Calculations with PET-OMat-S in UPET 0.3.1 locate the biaxial strain in the (0001) plane at which the mean nearest-neighbour distance of CuS (P6_3mc) comes to 2.2405 Å, accepting a deviation of 0.0009 Å. We compute this quantity only at -2.4, -1.2, 0, +1.2 and +2.4 %.

The search begins at +2.4 %, which yields 2.2587 Å. So far the value is too high. The known trend that stretching a crystal usually moves its atoms apart points toward +1.2 %, and the run there produces 2.2554 Å. We continue in the same direction to 0 %, because the last step did not go far enough, and obtain 2.2509 Å. The straight line through the two most recent points crosses the target at roughly -2.8 %. Running at -2.4 %, as close as the settings allow, gives 2.2400 Å. This run satisfies the tolerance and completes the search.